### Formation energy across crystals of space group Imm2: search for a target value

Among 13 crystals of space group Imm2, I searched for one whose formation energy is -0.68 eV/atom to within 0.10 eV/atom. Each candidate was calculated separately with LDA in VASP. Earlier calculations provide the mean nearest-neighbour distance for all candidates. I list them here.

\begin{tabular}{lr}
\hline
candidate & mean nearest-neighbour distance (Å) \\
\hline
BaSrHf2O6 & 2.16 \\
YScAlN3 & 2.14 \\
Al3AsP2 & 2.37 \\
Si2Ge3Sn & 2.41 \\
HfTiV2O8 & 1.89 \\
ZnCdHgSe3 & 2.52 \\
Li2Bi2Se3S & 2.73 \\
ZnCdHgS3 & 2.41 \\
Al5SbAs2P2 & 2.43 \\
Hf3MoN2 & 2.12 \\
Ti3MoN2 & 2.00 \\
YScGaN3 & 2.17 \\
ZnCdHgTe3 & 2.70 \\
\hline
\end{tabular}

I guide the choice by a trend seen in earlier results for crystals of space group Imm2: those with a larger mean nearest-neighbour distance mostly have a higher formation energy.

I began with BaSrHf2O6, whose formation energy I calculated as -3.81 eV/atom.

Since the value falls short of the target, I took Li2Bi2Se3S, whose mean nearest-neighbour distance is larger at 2.73 Å. The result was -0.73 eV/atom.

That matches the target of -0.68 eV/atom within the tolerance, so this is the crystal I was after.